The task is to find a band gap of 0.4 eV, within 0.1 eV, among 13 crystals that contain gallium. Candidates are calculated one at a time using PBEsol in the unnamed plane-wave code. We start from the mean atomic mass of each candidate, already available and shown below.

| candidate | structure | mean atomic mass (u) |
|---|---|---|
| GaIn3AsP3 | Cm | 72.8 |
| Ga2O3 | P6_3/mmc | 37.5 |
| Al3Ga4InAs8 | Pm | 67.1 |
| Ga4SbAs3 | P-43m | 78.2 |
| GaCuO2 | Pna2_1 | 41.3 |
| Ga3AsP2 | Cc | 57.7 |
| LuGaO3 | R3 | 58.5 |
| Ga6In6Sb9As2P | P1 | 99.3 |
| LaGaO3 | C2/m | 51.3 |
| GaNiPdAs | Pmn2_1 | 77.4 |
| Sc5GaN6 | P-62m | 31.5 |
| Al4Ga2Sb3P3 | Pm | 58.8 |
| MgGa2Te3Se | P1 | 89.4 |

In earlier results for crystals that contain gallium, the mean atomic mass and the band gap mostly moved in opposite directions, with a higher mean atomic mass matching a smaller band gap. This informs which candidate comes next.

1. First, Ga3AsP2: the result is 1.3 eV.
2. Too high. The next choice is GaIn3AsP3, whose mean atomic mass of 72.8 u is higher, and its result is 0.4 eV.

This is within the tolerance, so this crystal is the one sought.